## A target longitudinal speed of sound among crystals that contain manganese

We search 9 crystals that contain manganese for a longitudinal speed of sound of 8.1 km/s, within 0.1 km/s, running PET-OMat-S in UPET for one candidate at a time.

We start from the volume per atom of each candidate, known from earlier calculations:

```
candidate            volume per atom (Å³)
MnNi4 (I4/mmm)                     10.801
MnNiSb6 (C2/m)                     24.694
NbMnB2 (Amm2)                      10.130
Nb3Mn3Al2 (R3m)                    14.811
MnCo2Ni2 (R-3m)                    10.843
Mn2Al4NiAg (Pmmm)                  13.679
Mg2TiMnPt2O8 (C2/m)                12.567
La4Mn3FeSi4 (Pmm2)                 20.805
MnCo2Ni4Pd (Pmm2)                  11.616
```

The choice is guided by earlier results for crystals that contain manganese, where a larger volume per atom mostly went along with a lower longitudinal speed of sound.

The first candidate is MnNiSb6, with a longitudinal speed of sound of 4.1 km/s. The result is below the target, which points to a crystal with a smaller volume per atom. For MnNi4, with a volume per atom of 10.801 Å³, the value obtained is 5.2 km/s. Because the result is too low, NbMnB2 is calculated next. Its volume per atom of 10.130 Å³ is smaller, and it yields 8.1 km/s. The value is within the tolerance, so the search ends with this crystal after three runs.